In this search, the setting that changes is the pressure, and the goal is a lattice parameter c of 7.181 Å for HgAsI2N (Amm2), within 0.010 Å. All runs use rev-vdW-DF2 in Quantum ESPRESSO 7.5. Only the following settings can be computed: 0, 1.5, 3 and 6 GPa.

We begin at 0 GPa, which gives 7.268 Å. With the current result too high, physics offers a clear hint: pressure usually shortens the lattice parameters. Following that hint, the search moves to 3 GPa, which gives 7.117 Å. A straight line through the last two runs reaches the target at about 1.7 GPa. The nearest available setting is 1.5 GPa, which gives 7.181 Å. With this, the target of 7.181 Å is met within the tolerance, and no further runs are needed.